Among 9 crystals of space group C2/m, a crystal is sought whose density of states near the Fermi level equals 0.552 states/eV per atom to within 0.010 states/eV per atom. Candidates are calculated one after the other with rVV10 in VASP 6.6.1. For all candidates, the mean atomic mass is available beforehand. The values are as follows.

| candidate | mean atomic mass (u) |
|---|---|
| Ti2MoSe6 | 73.9 |
| VPt2S6 | 70.4 |
| B2AsN | 27.6 |
| NbPt2S6 | 75.0 |
| MnPSe3 | 64.6 |
| TaPtSe2S2 | 99.7 |
| TaPt2S6 | 84.8 |
| VPtSe2S2 | 78.0 |
| NiSbS3 | 55.3 |

Earlier results for crystals of space group C2/m show that those with a higher mean atomic mass mostly have a higher density of states near the Fermi level. This guides the choice of candidates. A first calculation for NiSbS3 yields 0.490 states/eV per atom. With the value too low, MnPSe3 is chosen next for its higher mean atomic mass of 64.6 u. Its result is 0.316 states/eV per atom. The result for MnPSe3 moved away from the target, contrary to the rule of thumb, so the mean atomic mass is evidently not the only factor. The search continues. Since the value is too low, a candidate with a higher mean atomic mass follows, namely TaPtSe2S2 with 99.7 u. The calculation gives 0.551 states/eV per atom. This identifies the crystal sought, after three runs.